Locating the pressure at which Tl (hcp) reaches a set c-axis product of resistivity and mean free path

Find the pressure for which the c-axis product of resistivity and mean free path of Tl (hcp) is 7.987 ×10⁻¹⁶ Ω m², to within 0.050 ×10⁻¹⁶ Ω m². The c-axis product of resistivity and mean free path comes from PBE calculations in GPAW. The available settings are 0, 1.5, 3 and 4.5 GPa. There are no runs at any other setting.

First run, at 0 GPa: 9.101 ×10⁻¹⁶ Ω m². We started at one end of the settings and landed too high. So the search continues on the only side left, with 3 GPa, giving 8.237 ×10⁻¹⁶ Ω m². A linear estimate from the last two runs gives about 3.9 GPa. The closest available setting is 4.5 GPa, and it gives 8.014 ×10⁻¹⁶ Ω m². Inside the tolerance. The search finishes after three runs.